Which thickness of a film with (11-20) faces brings the density of states near the Fermi level of VN (WC type) to 0.535 states/eV per atom, within 0.010 states/eV per atom? PBEsol calculations in VASP 6.6.1 are made at several settings to find out. Runs are available only at 5.4, 6.8, 8.1 and 9.5 Å.

The search starts at 5.4 Å, which gives 0.765 states/eV per atom. With the extreme setting, the first result was too high. The search therefore continued on the one remaining side with 6.8 Å, which gave 0.668 states/eV per atom. The last step went the right way but not far enough, so the next run is at 8.1 Å. It gives 0.623 states/eV per atom. Continuing in the same direction, the next run at 9.5 Å gives 0.535 states/eV per atom. This meets the target of 0.535 states/eV per atom within the tolerance, and the search stops after four runs.